Goal: find the biaxial strain in the (001) plane at which the volume per atom of BaNi2As2 (C2/m) reaches 19.137 Å³, within 0.040 Å³. Calculations with PET-OMAD-S in UPET are used to answer this. Of all possible settings, only -1.2, 0, +1.2 and +2.4 % can be used in a run.

Starting point 0 % yields 19.410 Å³. Because stretching a crystal usually gives it more volume, a value that is too high means stepping toward -1.2 %. Result: 19.116 Å³. That is within tolerance, so the search stops here.